The aim is to find the strain along [0001] under uniaxial stress that brings the volume per atom of LuF3 (P-3m1) to 13.60 Å³ within 0.02 Å³. We calculate this with r2SCAN in GPAW. We compute this quantity only at -3.6, -2.4, -1.2 and 0 %.

The first run, at -3.6 %, gives 13.47 Å³.

The value so far is too low. Since stretching a crystal usually gives it more volume, the next run uses -1.2 %, which gives 13.75 Å³.

A linear estimate from the last two runs puts the target near -2.5 %, so we run at -2.4 %, the closest available setting, and obtain 13.61 Å³.

We reach the target at -2.4 %, where the calculation gives 13.61 Å³.